We sought, among 11 crystals that contain selenium, a crystal with a density of 5.73 g/cm³ to within 0.10 g/cm³. Candidates were calculated one after another with PBE using ABINIT 10.8.3.

The candidates and their previously known mean atomic mass are as follows.

| candidate | structure | mean atomic mass (u) |
|---|---|---|
| GeSnSeS | P4/mmm | 76 |
| IrSe2 | rutile | 117 |
| Pb2TeSe | P4/mmm | 155 |
| SrSe | rock salt | 83 |
| PbSe | rock salt | 143 |
| GeSnSe2 | P4/mmm | 87 |
| Cd4SeS3 | Amm2 | 78 |
| Pb4TeSe3 | Pm-3m | 149 |
| Sc3CuTeSeS3 | P-6 | 56 |
| SrLi2Ta2Se7 | I4/mmm | 85 |
| ZnHgTeSe | R3m | 118 |

Earlier results for crystals that contain selenium show that those with a higher mean atomic mass mostly have a higher density. This trend was used to guide the choice among the candidates.

The calculation for IrSe2, taken first, gives 9.14 g/cm³. As the result exceeds the target, we turned to a crystal with a lower mean atomic mass, namely Sc3CuTeSeS3 (56 u), which yields 2.95 g/cm³. Fitting a straight line to the last two points, the target corresponds to a mean atomic mass near 83 u. SrSe, at 83 u, is the nearest candidate left and yields 4.44 g/cm³. The value lies below the target. The next candidate, GeSnSe2, has a higher mean atomic mass of 87 u and gives 5.71 g/cm³. This agrees with the target of 5.73 g/cm³ within the tolerance, so this crystal is the one sought, identified after four runs.